Which of 12 crystals that contain indium has a maximum zone-centre phonon frequency without LO shift of 312.93 cm⁻¹, within 20.00 cm⁻¹? We answer this one candidate at a time. Each calculation uses PET-OMat-S in UPET 0.3.1. The table gives the volume per atom for each candidate. These values come from earlier calculations.

| candidate | volume per atom (Å³) |
|---|---|
| ScAl2In2N5 (C2/m) | 10.95 |
| Mn3In2Co6Sb (P-3m1) | 13.36 |
| YInP2 (R-3m) | 22.09 |
| Nb6InSn (Pm-3) | 18.97 |
| Y4Sc2GaInN8 (Pm) | 13.09 |
| InAu2Sb3 (P3m1) | 30.99 |
| GaIn3Sb4 (P-43m) | 34.86 |
| ScInN2 (Pmmn) | 12.28 |
| AlIn7Sb2As6 (Pm) | 30.48 |
| InPt3 (Cu3Au type) | 16.58 |
| GaIn4As3N2 (R3m) | 22.94 |
| Al3InN4 (P3m1) | 11.90 |

Among crystals that contain indium, a larger volume per atom mostly goes with a lower maximum zone-centre phonon frequency without LO shift. Earlier results show this. We use it to pick the next candidate.

First candidate: GaIn4As3N2, with a maximum zone-centre phonon frequency without LO shift of 494.91 cm⁻¹.

Too high. The next candidate needs a larger volume per atom. We take AlIn7Sb2As6, at 30.48 Å³. The result is 314.32 cm⁻¹.

This crystal meets the target of 312.93 cm⁻¹. The search stops here.